Li2TaNbO6 (R-3): finding the right biaxial strain in the (0001) plane for a target mean nearest-neighbour distance

We want the mean nearest-neighbour distance of Li2TaNbO6 (R-3) at 1.950 Å, within 0.002 Å, and need the biaxial strain in the (0001) plane that gets us there. Method: PBEsol, program: VASP. The available settings are limited to -2, -1, 0, +1 and +2 %, and the answer must be sought among these.

Starting point 0 %, result 1.982 Å. -2 % is the next setting to try, since the current value is too high and stretching a crystal usually moves its atoms apart. It comes out at 1.951 Å. Close enough to 1.950 Å, so we're done.